# Screening crystals that contain gallium for a given effective hole mass

The question is which of 9 crystals that contain gallium has an effective hole mass within 0.060 mₑ of 0.415 mₑ. Calculations with SCAN in GPAW 26.7.0 are made for one candidate after another. The geometries used here come from an earlier relaxation with PBEsol.

The table below lists the band gap for each candidate. The values come from earlier calculations.

```
candidate          band gap (eV)
Al3GaO6 (R3)                 5.6
Ga2O3 (R-3c)                 3.3
GaIn5P6 (P3m1)               0.8
AlGaO3 (R3c)                 4.6
Ga2In4As3P3 (Cm)             0.6
Al4Ga2As5P (P3m1)            1.4
AlGaSbAs (R3m)               0.7
Ga2HgS4 (I-4)                2.1
AlGaIn2P4 (Pm)               1.4
```

Earlier results for crystals that contain gallium show that those with a larger band gap mostly have a larger effective hole mass. This guides the choice of candidates.

The search starts with AlGaIn2P4, which gives 0.242 mₑ.

Being below the target, this calls for a candidate with a larger band gap. Ga2O3, at 3.3 eV, gives 1.363 mₑ.

The result is above the target. The next candidate, Ga2HgS4, has a smaller band gap of 2.1 eV and gives 0.415 mₑ.

With this result, the target of 0.415 mₑ is met within the tolerance. The crystal sought has thus been found.